**GaS (Pnnm): finding the strain along [100] under uniaxial stress that gives the wanted band gap**

The task: find the strain along [100] under uniaxial stress at which GaS (Pnnm) has a band gap of 1.897 eV, within 0.004 eV. We use PBEsol in the unnamed plane-wave code for each run. Pick from -1, 0, +1 and +2 %. Those are the only settings we can run.

The first try is at 0 %, and it gives 1.863 eV. That is too low. One run does not tell us which way to go, so we try a second setting, +1 %. It gives 1.835 eV. Using a straight line through the last two runs, we expect the target near -1.2 %. The closest setting is -1 %, and it gives 1.894 eV. That falls within the tolerance. We are done after three runs.